At which strain along [0001] under uniaxial stress does the volume per atom of GaIn3P4 (R3m) come to 25.361 Å³, within 0.020 Å³? Calculations with PET-OMat-S in UPET answer this. Keep in mind that calculations are possible at -1, 0, +1 and +2 % only.

The search begins at 0 %, which gives 25.053 Å³. So far the result is too low, and it is known that stretching a crystal usually gives it more volume. The search therefore continues with +1 % and obtains 25.204 Å³. Taking a straight line through the last two points, the target falls at about +2.0 %. Running at the nearest setting, +2 %, gives 25.355 Å³. That is close enough to 25.361 Å³ to lie within the tolerance, so the search stops after three runs.